The goal is to find which of 10 crystals that contain silicon has a band gap of 3.678 eV, within 0.300 eV. The band gap is calculated with TASK in GPAW 26.7.0, one candidate at a time. The atomic positions and cells were relaxed with PBEsol beforehand. For all candidates, the mean atomic mass is already available. The following table lists it.

```
candidate	structure	mean atomic mass (u)
Si5Ge	P3m1	36
SiO2	I4_1/amd	20
TiNiSi	half-Heusler	45
SiO2	rutile	20
ZrSiGeSnO8	Pm	37
Si2GeSnO8	Pmmm	31
MgSiSbN	P3m1	47
SiGeSn2O8	Pmmm	39
SiGeO4	I4_1md	27
SiSe2	I-42d	62
```

Earlier results for crystals that contain silicon show a trend. Those with a higher mean atomic mass mostly have a smaller band gap. We use this to guide the choice. The search begins with MgSiSbN. Its band gap is 1.226 eV. The last result is below the target. So I looked for a lower mean atomic mass. Si5Ge has a mean atomic mass of 36 u and gives 1.020 eV. The result for Si5Ge is further from the target than before. The rule of thumb predicted the opposite. So the mean atomic mass does not explain everything. The search continues from here. Since the value is too low, the search moves to a lower mean atomic mass. The next candidate is SiO2 (I4_1/amd), with 20 u. It gives 8.579 eV. The last two results define a straight line. On this line, the target lies at a mean atomic mass of about 30 u. The next candidate is Si2GeSnO8, with 31 u. It gives 3.765 eV. This crystal meets the target. No further candidates need to be checked.